### Finding the share of S replaced by Se that gives Li2MgSnS4 (Pc) the wanted effective electron mass

What we want is the share of S replaced by Se at which Li2MgSnS4 (Pc) has an effective electron mass of 0.410 mₑ, give or take 0.005 mₑ. To find it, we run r2SCAN calculations in VASP. The runs available to us cover 12.5, 50, 75 and 100 %, and nothing in between.

Starting with 12.5 %, the result is 0.472 mₑ.

Look at where we started: an end of the range, and the value was already too high. Only one direction is left, so we go to 50 %, which gives 0.410 mₑ.

And that does it. At 50 % the value is 0.410 mₑ, close enough to 0.410 mₑ, and it took two runs.